## A target mean nearest-neighbour distance among crystals that contain silicon

Search among 10 crystals that contain silicon for a mean nearest-neighbour distance of 1.6800 Å, within 0.0400 Å. Each candidate is calculated separately with r2SCAN+D3(BJ), using the unnamed code.

The table below gives the known mean atomic mass of each candidate.

\begin{tabular}{lr}
\hline
candidate & mean atomic mass (u) \\
\hline
Si3CO8 (C2/m) & 18.69 \\
SiC3N4 (Pm) & 15.02 \\
WSi2 (P6\_422) & 80.00 \\
ScSiSe3 (P-31m) & 61.99 \\
SiO2 (P6\_322) & 20.03 \\
Zn4SiGe3N8 (P1) & 38.72 \\
Si3GeS8 (I-42m) & 34.45 \\
TiNbSi3Ge (C2) & 49.61 \\
SiGe3S8 (I-42m) & 41.87 \\
MgSi2SnO7 (C2) & 28.29 \\
\hline
\end{tabular}

Earlier results for crystals that contain silicon show that those with a higher mean atomic mass mostly have a larger mean nearest-neighbour distance. This guides the choice of the next candidate.

First candidate: TiNbSi3Ge, with 2.5460 Å. Too high, so a lower mean atomic mass is chosen: SiC3N4, at 15.02 u. Result: 1.4867 Å. Fitting a straight line to the last two results gives a mean atomic mass of roughly 21.33 u. Of those left, SiO2 (20.03 u) is nearest, and its value is 1.6053 Å. The last result is too low, so the next candidate has a higher mean atomic mass: MgSi2SnO7, with 28.29 u. It gives 1.6964 Å. The result is within the tolerance, so this is the crystal that was looked for.